### Screening films with (001) faces for a wanted value of the ionisation energy

Target: an ionisation energy of 4.718 eV, within 0.070 eV, among 9 films with (001) faces. Method: PBEsol in GPAW 26.7.0, one candidate per run. Earlier calculations give the band gap for every candidate, as the following table shows.

| candidate | crystal structure | film | band gap (eV) |
|---|---|---|---|
| Si(001) | diamond | 21.7 Å, H-capped | 0.7 |
| PbS(001) | rock salt | 11.8 Å | 1.1 |
| HfTiSeO3(001) | – | 7 Å, Se at the surface | 1.3 |
| Si2Ge(001) | C2/m | 10.0 Å, H-capped | 1.2 |
| PbGeO3(001) | C2/m | 13.4 Å | 1.3 |
| NaClO4(001) | Cmcm | 10.7 Å | 5.6 |
| Na3AlP2(001) | Ibam | 4.5 Å | 0.8 |
| Bi2O3(001) | P-42_1c | 8.3 Å | 1.8 |
| Ba2Cl3F(001) | – | 9 Å, F at the surface | 4.9 |

In earlier results for films with (001) faces, those with a larger band gap mostly also had a higher ionisation energy. This trend is used to decide which candidate to try next. We start with PbGeO3(001). Its ionisation energy comes out as 5.468 eV. The value is too high, so the search turns to a smaller band gap: Si(001), at 0.7 eV, gives 4.760 eV. The deviation is within the tolerance. The crystal sought has therefore been found after two runs.